The volume per atom of crystals that contain magnesium: selection of a crystal with the wanted value

From 13 crystals that contain magnesium, a crystal with a volume per atom of 31.88 Å³, within 0.60 Å³, is to be found. Candidates are calculated singly with PBE in VASP 6.6.1. For each candidate, the known mean atomic mass is given in the following table.

```
candidate   structure  mean atomic mass (u)
MgC3       Cu3Au type                 15.08
MgSn6N           P312                 93.82
MgNb2O4        I4/mmm                 39.16
Mg2Ga2O3         Cmmm                 33.72
Mg2S             I4/m                 26.89
Mg4SiS2        I4/mmm                 27.06
Mg3TiB4         Im-3m                 20.50
Mg5Se2           C2/c                 39.92
KMg2Ti       P6_3/mmc                 33.89
MgBe             P4mm                 16.66
MgZn3O4         P-43m                 35.56
Mg2ZnS3        P4/mmm                 35.03
MgCd2Te3       P6/mmm                105.32
```

For crystals that contain magnesium, earlier calculations indicate that the volume per atom is mostly larger where the mean atomic mass is higher. Candidates are selected with this in mind.

First, Mg3TiB4 is calculated. Its volume per atom is 11.47 Å³. The result is too low. MgCd2Te3, whose mean atomic mass is higher at 105.32 u, follows and gives 31.99 Å³. This matches 31.88 Å³ within the tolerance, so the search is concluded with this crystal.